Searching among crystals of three elements for a given volume per atom

The task is to find, among 9 crystals of three elements, a crystal with a volume per atom of 13.246 Å³, to within 0.200 Å³. Each candidate is calculated separately with WC in Quantum ESPRESSO 7.5. Each candidate comes with a known mean atomic mass, as listed here.

| candidate | mean atomic mass (u) |
|---|---|
| ZrWN (P4/nmm) | 96.36 |
| HfTiSi (P4/nmm) | 84.81 |
| AlInPt6 (P4/mmm) | 164.04 |
| ScInN2 (P4/mmm) | 46.95 |
| MgGeN2 (P3m1) | 31.24 |
| La3InO (Pm-3m) | 109.51 |
| ZrRuSi2 (P4/mmm) | 62.12 |
| CuPdO2 (R-3m) | 50.49 |
| TiRuSi2 (P4/mmm) | 51.28 |

For crystals of three elements, earlier results suggest a pattern. Where the mean atomic mass is higher, the volume per atom is mostly larger as well. We let this guide the search. First in line is MgGeN2. The calculated volume per atom is 12.023 Å³. The value is below the target. We therefore choose ScInN2, which has a higher mean atomic mass of 46.95 u, and obtain 11.978 Å³. For ScInN2 the value went the wrong way, although the rule of thumb said otherwise. The mean atomic mass alone does not decide the outcome, and we continue. We are below the target, so the next crystal should have a higher mean atomic mass. ZrRuSi2 fits, with 62.12 u, and gives 14.936 Å³. The last two results define a straight line. It reaches the target at a mean atomic mass of roughly 53.45 u, so we take TiRuSi2, with 51.28 u. The result is 13.366 Å³. That is close enough to 13.246 Å³, and the search ends with this crystal.